The goal is a density of states near the Fermi level of 0.17 states/eV per atom for HfN (rock salt), within 0.01 states/eV per atom. We vary the share of Hf replaced by Li and calculate with M06-SX in VASP. All geometries had been optimized with r2SCAN before this work. Calculations are available only at 0, 6.25, 12.5 and 25 %.

We start at 0 %. This gives 0.24 states/eV per atom. The search began at an end of the available settings. That result exceeds the target. The next candidate is 6.25 %, on the only side left. It yields 0.22 states/eV per atom. A straight line through the last two runs reaches the target at about 21.9 %. The nearest available setting is 25 %. It gives 0.08 states/eV per atom. The last two runs suggest, by a straight line, about 12.9 %. The closest setting we can use is 12.5 %. It yields 0.17 states/eV per atom. The target is reached within the tolerance. In total, four runs were made.

A full list of the runs, in order, is given below.

| share replaced (%) | DOS within 0.4 eV of the Fermi level (states/eV per atom) |
|---|---|
| 0 | 0.24 |
| 6.25 | 0.22 |
| 25 | 0.08 |
| 12.5 | 0.17 |